### Search for a target band gap among crystals that contain nitrogen

The band gap of 12 crystals that contain nitrogen is calculated one candidate at a time, with PBEsol in VASP, until one comes within 0.10 eV of 4.51 eV.

For each candidate, the volume per atom has been determined in earlier calculations:

```
candidate         volume per atom (Å³)
Al3InN4 (P1)                      11.6
Ga3InN4 (Cm)                      12.3
ScAl3N4 (P-43m)                   11.4
Ga2PN (R3m)                       15.7
Ga2InN3 (Cmc2_1)                  12.6
YN2 (P6/mmm)                      10.9
Si3N4 (P31c)                      10.5
Al3InN4 (Pm)                      11.6
Y2AsN (P4/mmm)                    19.4
YN (rock salt)                    14.3
ScAl3N4 (Cmc2_1)                  11.3
YAl3N4 (Cmc2_1)                   12.0
```

In selecting candidates, use was made of the observation that crystals that contain nitrogen with a larger volume per atom mostly have a smaller band gap, according to earlier results.

For the first candidate, ScAl3N4 (Cmc2_1), the band gap comes out as 3.61 eV. The value falls short of the target. The next candidate therefore has a smaller volume per atom: Si3N4, at 10.5 Å³, which gives 4.54 eV. Its value lies within the tolerance, and it is thus the crystal sought.